Calculations with AM05 in VASP were used to find at which share of S replaced by O the volume per atom of BeS (zinc blende) came to 6.63 Å³, within 0.40 Å³. At no setting other than 0, 25, 75 and 100 % was a run possible.

A first calculation at 25 % yielded 12.13 Å³. The result was too high, and by itself it could not show the direction to take. A run at 0 % followed and gave 14.25 Å³.

From the last two runs, a linear estimate placed the target at roughly 90 %. The nearest setting available was 100 %, which gave 6.90 Å³. The target of 6.63 Å³ was thereby met within the tolerance, and the search ended after three runs.